The task is to find the biaxial strain in the (010) plane at which Si5Ge3Sn4 (Cm) has a density of 4.16 g/cm³, to within 0.01 g/cm³. The calculations use PET-OMAD-S in UPET 0.3.1. Keep in mind that runs exist only for -1, 0, +1 and +2 %, so the answer must be one of these settings.

The first run, at 0 %, gives 4.21 g/cm³. Because stretching a crystal usually lowers its density, a result that is too high tells us which side to search on. The next run uses +1 % and gives 4.16 g/cm³. Since this lies within the tolerance, the search is finished.